Which of 8 crystals that contain magnesium comes to a Young's modulus of 40.0 GPa, within 3.0 GPa, was determined through successive SevenNet-l3i5+D3(BJ) calculations in SevenNet, one candidate per run.

Values of the mean nearest-neighbour distance from earlier calculations are available for all candidates and are given in the table.

```
candidate             mean nearest-neighbour distance (Å)
Mg3Zn2CdSe3S3 (P31m)                                2.420
MgZnF4 (I4_1md)                                     2.009
Mg3ZnSi2Sn2O12 (P1)                                 1.841
Mg2SiCO6 (R32)                                      1.559
Mg2Ga2O5 (P2_1/m)                                   1.876
Mg3Sb2 (P-3m1)                                      2.858
Mg3As2 (P-3m1)                                      2.647
Mg3Bi2 (P-3m1)                                      2.948
```

Earlier results for crystals that contain magnesium show that those with a larger mean nearest-neighbour distance mostly have a lower Young's modulus, and this trend guided the choice. The initial candidate, Mg3Zn2CdSe3S3, has a calculated Young's modulus of 44.7 GPa. The value being too high, the search turns to Mg3As2, which has a larger mean nearest-neighbour distance (2.647 Å). Its calculated value is 62.8 GPa. The result for Mg3As2 moved away from the target, contrary to the rule of thumb, which shows that the mean nearest-neighbour distance is not the only factor. As the value is above the target, Mg3Bi2 is chosen next for its larger mean nearest-neighbour distance of 2.948 Å, and it gives 27.6 GPa. A straight line through the last two results puts the target at a mean nearest-neighbour distance of about 2.842 Å. Of the remaining candidates, Mg3Sb2 comes closest with 2.858 Å, and it gives 39.5 GPa. Its result meets the target of 40.0 GPa within the tolerance, which identifies it as the crystal sought.